The task here is to find, among 9 crystals of space group R3m, a crystal whose mean nearest-neighbour distance is 3.16 Å within 0.02 Å. Each candidate is calculated in turn with PBEsol in VASP. The table below gives the mean atomic mass of each candidate, which is known beforehand.

```
candidate,mean atomic mass (u)
GaBAs2,57.59
MgAlIn3CdO8,45.44
Sr4GeTe4Se,101.25
Ta2Co9W,89.68
CeB3C3,29.80
Si4Pb,63.91
Al7BP8,27.97
HfNb2V2N5,53.62
Ga6InN7,45.09
```

Earlier results for crystals of space group R3m show that those with a higher mean atomic mass mostly have a larger mean nearest-neighbour distance. We use this to guide the choice among the candidates.

1. Starting with HfNb2V2N5, we obtain a mean nearest-neighbour distance of 2.13 Å.
2. The result lies below the target, and we therefore turn to a crystal with a higher mean atomic mass: Sr4GeTe4Se, whose mean atomic mass is 101.25 u. It gives 3.17 Å.

The result agrees with the target within the tolerance, so the search ends with this crystal.